I want to find, among 9 crystals that contain sulfur, one with a band gap of 0.930 eV, within 0.070 eV. I compute the candidates one after another with LDA in FLEUR MaX-R8.1. All structures used here had first been relaxed with PBEsol. Known beforehand is the mean atomic mass of each candidate, as listed here:

| candidate | mean atomic mass (u) |
|---|---|
| CdHgTeS (R3m) | 118.2 |
| Hg3SeS2 (I-4m2) | 124.1 |
| SiPbS4 (I-4) | 60.6 |
| LaSF (P4/nmm) | 63.3 |
| MgHgS2 (P-4m2) | 72.3 |
| BeCd3Se2S2 (P3m1) | 71.0 |
| Be4Te3S (P-43m) | 56.4 |
| NaAlAgBS4 (I-4) | 37.1 |
| KHgS (C2/m) | 90.6 |

Guide for the search: among crystals that contain sulfur, earlier results show that a higher mean atomic mass mostly comes with a smaller band gap.

For the first candidate, Hg3SeS2, the result is 0.000 eV.

Too low. The next candidate has a lower mean atomic mass: KHgS (90.6 u). The result is 0.898 eV.

That matches the target of 0.930 eV within the tolerance, and I stop after two runs.